# Finding a crystal with the wanted minimum direct gap among crystals that contain caesium

Out of 13 crystals that contain caesium, I wanted one whose minimum direct gap came to 3.2 eV within 0.2 eV. I ran GLLB-SC calculations in GPAW, one candidate after another. Before these runs, the structures had already been relaxed with PBEsol.

Each candidate's mean atomic mass was known in advance and is given here.

| candidate | structure | mean atomic mass (u) |
|---|---|---|
| Cs2PNO6 | Pm | 41 |
| Cs2LiBiBr6 | Fm-3m | 96 |
| CsCaH3 | cubic perovskite | 35 |
| Cs2AgSbF6 | Fm-3m | 61 |
| Cs2NbCuSe4 | Fddd | 92 |
| CsKHfF6 | P3m1 | 52 |
| Cs2HgO2 | I4/mmm | 100 |
| Cs2AgSbI6 | Fm-3m | 126 |
| CsPbI3 | I4/mcm | 144 |
| Cs2Ge2I3Br3 | Cm | 103 |
| CsSnBr3 | cubic perovskite | 98 |
| CsTlP2S6 | Imm2 | 59 |
| Cs2LiGaH4F2 | C2/m | 38 |

For crystals that contain caesium, a higher mean atomic mass had mostly gone with a smaller minimum direct gap in earlier results. I chose candidates with that in mind.

1. The first candidate was CsSnBr3, and its minimum direct gap came out as 0.7 eV.
2. That was too low, so I took a crystal with a lower mean atomic mass next: CsTlP2S6, with a mean atomic mass of 59 u. It gave 3.3 eV.

That matched the target of 3.2 eV within the tolerance, which made this crystal the answer.